# A survey of crystals of three elements for a chosen volume per atom

We seek, among 10 crystals of three elements, a crystal whose volume per atom equals 22.03 Å³ to within 0.80 Å³, calculating the volume per atom of each candidate in turn with the unnamed code using PBE.

The mean atomic mass of every candidate is already known and is listed in the following table.

```
candidate         structure  mean atomic mass (u)
Ga2Ge2O3               Cmm2                    48
MgPtS3     cubic perovskite                    63
ScGaOs             P6_3/mmc                   102
InPtB4               P4/mmm                    59
Al3Co2Ni              P-3m1                    43
Cd3SeS2              P4/mmm                    80
Ga4ICl3               Im-3m                    64
Cs3Au2As2             P-4m2                   135
Na4BeHg2               P3m1                    72
Sr3CuOs               Pm-3m                   103
```

Among crystals of three elements, earlier results indicate that a higher mean atomic mass mostly goes together with a larger volume per atom, which served as a guide in selecting the next candidate.

The search starts with Cs3Au2As2, for which the calculation gives 55.31 Å³. Because the last value is too high, InPtB4 is chosen next for its lower mean atomic mass of 59 u, yielding 15.41 Å³. A straight line through the last two results puts the target at a mean atomic mass of about 72 u. Of the remaining candidates, Na4BeHg2 comes nearest with 72 u, and it gives 26.52 Å³. The linear estimate points to a mean atomic mass of about 67 u, and among the crystals still available Ga4ICl3, at 64 u, lies closest. It gives 27.09 Å³. Contrary to the guiding rule, the result for Ga4ICl3 lies further from the target, so factors other than the mean atomic mass also play a part. As the result exceeds the target, the search turns to a crystal with a lower mean atomic mass, namely MgPtS3 (63 u), and obtains 21.51 Å³. The calculation for MgPtS3 gives 21.51 Å³, which meets the target, so five runs suffice.